Sought: the biaxial strain in the (0001) plane that brings the mean nearest-neighbour distance of YAlO3 (R32) to 2.044 Å, within 0.002 Å. Each run uses MACE-MPA-0 in MACE. The available settings are -2, -1, 0, +1 and +2 %. No other setting can be run.

Starting at 0 %, the result is 2.027 Å. It is known that stretching a crystal usually moves its atoms apart. Because the current value is too low, the next run used +1 % and obtained 2.036 Å. The last two runs, joined by a straight line, point to about +1.9 %. At +2 %, the nearest available setting, the result is 2.044 Å. That result is within the tolerance, and the search stops after three runs.